Our task concerns Fe2CoNi (P4/mmm). We look for the biaxial strain in the (001) plane at which its mean nearest-neighbour distance is 2.4178 Å, within 0.0010 Å. The calculations use PBEsol and run in VASP. Only the following settings can be chosen for a run: -2, -1, 0, +1 and +2 %.

First we try −1 %. We obtain 2.4203 Å. The current value is too high. Here the physics helps, since stretching a crystal usually moves its atoms apart. The next setting is therefore −2 %. It gives 2.4179 Å. This is within the tolerance. So the search stops here.